Using PBE in SIESTA 5.4.2, we calculate the maximum zone-centre phonon frequency without LO shift of 13 crystals that contain bismuth one at a time until one reaches 180.94 cm⁻¹, within 20.00 cm⁻¹.

For each candidate, the table below lists the mean nearest-neighbour distance obtained in earlier calculations.

| candidate | mean nearest-neighbour distance (Å) |
|---|---|
| Cu3BiP (Pmm2) | 2.439 |
| CaSnBi2O6 (R-3) | 2.201 |
| TaPb2BiO6 (P4/mmm) | 2.246 |
| TaCd2BiO6 (R-3) | 2.094 |
| AlInBiP (Pmm2) | 2.589 |
| Si2Bi2O (I4/mmm) | 2.155 |
| Sr2Ca2Bi2O (Imm2) | 2.819 |
| LaBi (rock salt) | 3.331 |
| Na3Bi (P6_3/mmc) | 3.203 |
| BaLiBi (P-6m2) | 3.149 |
| BaHgBi (P-6m2) | 3.264 |
| K2NbBiO6 (Fm-3m) | 2.202 |
| Sc2BiN3 (Immm) | 2.256 |

For crystals that contain bismuth, earlier results indicate that the maximum zone-centre phonon frequency without LO shift is mostly lower where the mean nearest-neighbour distance is larger. This relation helps in choosing which candidate to try.

A first calculation on Si2Bi2O yields 891.77 cm⁻¹. Being above the target, this result leads us to BaHgBi, which has a larger mean nearest-neighbour distance of 3.264 Å. The calculation returns 100.36 cm⁻¹. A linear estimate from the last two results suggests a mean nearest-neighbour distance near 3.151 Å. The closest remaining candidate is BaLiBi, with 3.149 Å, which yields 347.53 cm⁻¹. The last two results, joined by a straight line, point to a mean nearest-neighbour distance of about 3.227 Å. We take Na3Bi, whose mean nearest-neighbour distance of 3.203 Å is closest, and obtain 194.03 cm⁻¹. That crystal meets the target within the tolerance, so the search concludes here, having taken four runs.